Which of 14 crystals that contain lead has a band gap of 1.3 eV, within 0.1 eV? Calculations with LDA in VASP, one candidate at a time, can find out.

Earlier calculations already give the formation energy of each candidate, as the table shows.

```
candidate,formation energy (eV/atom)
SrHf2PbO6 (Amm2),-3.350
CaTi2PbO6 (I-42m),-3.117
ZrTi2Pb3O9 (Pmm2),-2.721
FePb2I6 (Fm-3m),-0.550
VInPb2O6 (Amm2),-1.992
MnAgPtPb (F-43m),0.237
ZrRuPb2O6 (Pmm2),-2.031
Mg2Pb (antifluorite),-0.088
CsPbBrCl2 (P4/mmm),-1.593
PbS (zinc blende),-0.320
HfTiPb2O6 (Pmm2),-2.795
SiGe2SnPb8 (I4/mmm),0.177
ZrRuPb2O6 (P4/mmm),-2.016
NbAlPb2O6 (P4/mmm),-2.529
```

Guided by earlier results for crystals that contain lead, the search relies on the finding that those with a higher formation energy mostly show a smaller band gap.

1. The first candidate is Mg2Pb, and its band gap comes out as 0.0 eV.
2. Below the target, then. Next in line is CsPbBrCl2, chosen for its lower formation energy of -1.593 eV/atom, and it gives 1.2 eV.

This is the crystal the search was looking for, found after two runs.